Target for MgCuBi (half-Heusler): volume per atom of 21.782 Å³, tolerance 0.030 Å³. The setting varied is biaxial strain in the (110) plane. Calculations use PET-OMAD-S in UPET. Runs are possible only at 0, +0.75, +1.5 and +2.25 %.

First run at 0 % gives 21.169 Å³. Current result: too low. Because stretching a crystal usually gives it more volume, +0.75 % is the setting to try next. The run gives 21.364 Å³. Drawing a line through the last two results gives about +2.36 %. At +2.25 % the result is 21.771 Å³. This result is close enough to 21.782 Å³, and the search ends.